In this protocol the pressure is varied until the minimum direct gap of SrSe (rock salt), calculated with PBE+D3(BJ) in GPAW 26.7.0, matches 2.49 eV within 0.01 eV. The structures used here were not relaxed in the present calculations but had previously been relaxed with PBEsol. The setup permits computations at 0, 2, 4 and 6 GPa, and no further settings are included in the series.

Starting at 0 GPa, we obtain 2.74 eV. With the first run placed at the outermost setting and its result above the target, every remaining candidate lies on one side. The next step is 2 GPa, and it gives 2.66 eV. The linear estimate from the last two runs places the target at roughly 6.2 GPa, so the next run is made at 6 GPa, the nearest setting available. It gives 2.49 eV. This lies within the tolerance around the target of 2.49 eV, so the search ends here after three runs.

The complete sequence of runs, from the first to the last, is given in the following table.

| pressure (GPa) | minimum direct gap (eV) |
|---|---|
| 0 | 2.74 |
| 2 | 2.66 |
| 6 | 2.49 |